A wanted effective electron mass among crystals of space group I4/mmm

Among 13 crystals of space group I4/mmm, which one comes to an effective electron mass of 0.675 mₑ, within 0.030 mₑ? To find out, r2SCAN calculations are run in GPAW, one crystal at a time.

The minimum direct gap of each candidate is known from earlier calculations:

| candidate | minimum direct gap (eV) |
|---|---|
| Ca4Bi2O | 1.5 |
| RbAgO | 1.9 |
| Li2CN2 | 4.0 |
| Rb2CaH4 | 3.8 |
| Ag4WO4 | 1.2 |
| C | 5.0 |
| Y2TeO2 | 2.8 |
| SrS2 | 2.0 |
| Si | 0.6 |
| ScAg3Cl4F2 | 3.2 |
| Na2HgS2 | 2.2 |
| BaBe2As2 | 0.5 |
| Sr2ZnN2 | 1.1 |

In previous results for crystals of space group I4/mmm, the effective electron mass is mostly larger when the minimum direct gap is larger. That trend guides which candidate to try.

1. First calculated: Ca4Bi2O, giving 0.241 mₑ.
2. Below the target. Next is ScAg3Cl4F2, with a minimum direct gap of 3.2 eV, which is larger. The calculation gives 0.598 mₑ.
3. The linear estimate from the last two results is a minimum direct gap of about 3.6 eV. The closest remaining candidate is Rb2CaH4 (3.8 eV). It gives 0.781 mₑ.

The runs are finished, with no crystal reaching the target. The search rule and the results collected so far suggest a minimum direct gap between 3.2 eV and 3.8 eV. Among the candidates not yet tried, none falls between these two values. The best result came from ScAg3Cl4F2, at 0.598 mₑ.